Out of 11 crystals of space group Cm, we look for a crystal whose mean nearest-neighbour distance comes to 2.7781 Å, allowing 0.0300 Å. Its mean nearest-neighbour distance is computed candidate by candidate with r2SCAN in the unnamed plane-wave code.

Below, the candidates are listed together with their mean atomic mass, which is already known.

```
candidate	mean atomic mass (u)
ScZnCuSe3	68
Al3GaHg2Se4	87
TaNb3O10	44
AlGa3Hg2Se4	95
In6As5P	91
GaIn7Sb7As	113
Al4As2PN	38
Mg4TeS3	40
ZnCdHg4Te6	145
ScAlIn2N4	45
InB5P6	30
```

Among crystals of space group Cm, a higher mean atomic mass has mostly gone together with a larger mean nearest-neighbour distance in earlier results, and the search uses this to decide which candidate to try.

Taking TaNb3O10 first, we obtain 1.9239 Å.

Being below the target, the result points toward a higher mean atomic mass, so we calculate ZnCdHg4Te6 (145 u) and find 2.7608 Å.

Because this result meets the target of 2.7781 Å within the tolerance, this crystal is the one the search was after.